**A target volume per atom among crystals of three elements**

The target is a volume per atom of 13.39 Å³, with a tolerance of 0.40 Å³, and the candidates are 10 crystals of three elements. Their volume per atom is calculated one by one with PBEsol in VASP. The following table gives the mean atomic mass of each candidate, which is known beforehand.

| candidate | mean atomic mass (u) |
|---|---|
| Co3NiSi8 (C2/m) | 38.3 |
| SiSn5C6 (P31m) | 57.8 |
| Ni6Si2B (P-62m) | 46.6 |
| LaPd2P2 (I4/mmm) | 82.7 |
| TiCo3C (Pm-3m) | 47.3 |
| In6FeOs (Pmn2_1) | 116.9 |
| TiTaSi4 (Amm2) | 56.9 |
| CeNiSn (P6_3/mmc) | 105.8 |
| YbNi2Ge2 (I4/mmm) | 87.1 |
| Co6NiRu (Pmm2) | 64.2 |

Earlier results for crystals of three elements indicate that a higher mean atomic mass mostly goes together with a larger volume per atom. The choice of candidates was based on this.

1. Starting with SiSn5C6, the calculated volume per atom is 14.83 Å³.
2. With the result too high, Ni6Si2B is chosen next for its lower mean atomic mass of 46.6 u. It gives 9.97 Å³.
3. A straight line through the last two results puts the target at a mean atomic mass of about 54.5 u. Of the remaining candidates, TiTaSi4 comes nearest, with 56.9 u, and it gives 14.26 Å³.
4. The last two results define a straight line that reaches the target at a mean atomic mass of about 54.8 u. Of the candidates not yet calculated, TiCo3C (47.3 u) is closest, and its result is 10.23 Å³.

The search therefore ends here. Following the guiding rule and the values computed so far, a mean atomic mass between 47.3 u and 56.9 u would be expected for the crystal sought, although no untried candidate falls between these two values. The nearest result, against a target of 13.39 Å³, was 14.26 Å³ for TiTaSi4.